### Searching single layers for a target effective hole mass

This search asks which of 9 single layers has an effective hole mass of 3.2 mₑ, within 0.1 mₑ. We calculate the effective hole mass with PBE in CP2K 2026.2, one candidate at a time.

From earlier calculations, the minimum direct gap of every candidate is known:

| candidate | minimum direct gap (eV) |
|---|---|
| YCl3 | 5.1 |
| HfTiS4 | 0.5 |
| Bi4Sb2S9 | 0.9 |
| ReMoS4 | 0.6 |
| Zr2SeS3 | 0.9 |
| LaBiI6 | 3.0 |
| Sn2SeS | 1.2 |
| Ba5SnO6 | 1.0 |
| CaHBr | 4.5 |

This trend holds for single layers in earlier results: as the minimum direct gap gets larger, the effective hole mass mostly gets larger. It guides which candidate comes next. First, we calculate Bi4Sb2S9 and obtain 1.2 mₑ. That is too low, so the next candidate has a larger minimum direct gap: LaBiI6, at 3.0 eV. It gives 2.5 mₑ. A linear estimate from the last two results places the target near a minimum direct gap of 4.1 eV. The closest remaining candidate is CaHBr, at 4.5 eV, which yields 2.6 mₑ. The result falls short of the target. We pick YCl3, with a larger minimum direct gap of 5.1 eV, and obtain 3.3 mₑ. The result falls within the tolerance of the target, so this crystal is the one sought, found after four runs.